For BiFeO3 (P4mm), we look for the pressure that brings the lattice parameter a to 3.6640 Å, within 0.0005 Å. Each run uses LDA in CP2K 2026.2. Here the calculations cover 0, 1, 2 and 3 GPa and no other settings.

At 0 GPa, our first calculation gives 3.6708 Å. Right now we are too high. Here the physics helps: pressure usually shortens the lattice parameters. That points us to 1 GPa, which gives 3.6669 Å.

The linear estimate from the last two runs puts the target at about 1.7 GPa. So we go to 2 GPa, the nearest setting we have, which gives 3.6639 Å. This one lands close enough to 3.6640 Å, inside the tolerance, and the search ends.